Which pressure gives AlCuIr (C2/m) a lattice parameter a of 8.6945 Å, to within 0.0060 Å? We find out by calculating with PBE in VASP. The runs are limited to 0, 2, 4 and 8 GPa, and nothing in between.

We begin with 0 GPa, which gives 8.7592 Å. Right now we are too high. Here the physics helps: pressure usually shortens the lattice parameters. That points us to 2 GPa, which gives 8.7224 Å. We take a linear estimate through the last two runs: about 3.5 GPa. The nearest available setting, 4 GPa, gives 8.6924 Å. We now hit 8.6945 Å within the tolerance, which finishes the search after three runs.